I looked for a crystal among 14 crystals of space group P3m1 whose c-axis lattice thermal conductivity at 300 K is 63.84 W/(m K) to within 1.00 W/(m K), computing one at a time with PET-OMAD-S in UPET.

The transverse speed of sound of every candidate is already known from previous calculations:

```
candidate   transverse speed of sound (km/s)
Al2GaSb3                                2.44
MgZn2Te3                                1.89
Zn2Cd2TeS3                              1.91
GaAlSb2                                 2.32
MgCd2Te3                                1.51
Zn3HgSe2S2                              2.06
HgCdTe2                                 1.31
Cd2HgS3                                 1.65
ScAlN2                                  4.40
Ga3AsP2                                 3.04
AlIn2As3                                2.33
ZnCdO2                                  2.05
CdZnS2                                  2.25
ZnCdSe2                                 1.89
```

Among crystals of space group P3m1, those with a higher transverse speed of sound have mostly had a higher c-axis lattice thermal conductivity at 300 K in earlier results. That guides which candidate to try. Starting with MgZn2Te3: 9.56 W/(m K). Too low. A higher transverse speed of sound should help, so the next candidate is ScAlN2, with a transverse speed of sound of 4.40 km/s. It gives 64.23 W/(m K). This crystal fits, so the search stops.